Which of 13 crystals that contain arsenic has a minimum direct gap of 2.1 eV, within 0.1 eV? To answer this, the minimum direct gap is calculated for one candidate at a time with PBEsol in the unnamed code.

Earlier calculations give the mean nearest-neighbour distance of each candidate, as listed below.

```
candidate         mean nearest-neighbour distance (Å)
AlInAsP (P3m1)                                   2.47
AlAs (wurtzite)                                  2.45
Ga6SbAsP4 (C222)                                 2.40
Al3InAs4 (P-43m)                                 2.48
B4AsP3 (R3m)                                     1.96
Al6SbAsP4 (C222)                                 2.41
Ga2In2AsP3 (R3m)                                 2.41
GaIn2AsP2 (Cm)                                   2.44
In3AsP2 (I-4m2)                                  2.57
Al4AsP3 (R3m)                                    2.38
In4AsP3 (R3m)                                    2.56
AlInAs2 (P3m1)                                   2.52
Ga2AsP (Cm)                                      2.38
```

For crystals that contain arsenic, earlier results indicate that the minimum direct gap is mostly smaller where the mean nearest-neighbour distance is larger. This trend guides the choice.

As a starting point, B4AsP3 is calculated, giving a minimum direct gap of 2.7 eV. Because the last result is too high, Al4AsP3 is chosen next for its larger mean nearest-neighbour distance, 2.38 Å. It yields 2.1 eV. That crystal meets the target of 2.1 eV, and the search stops here.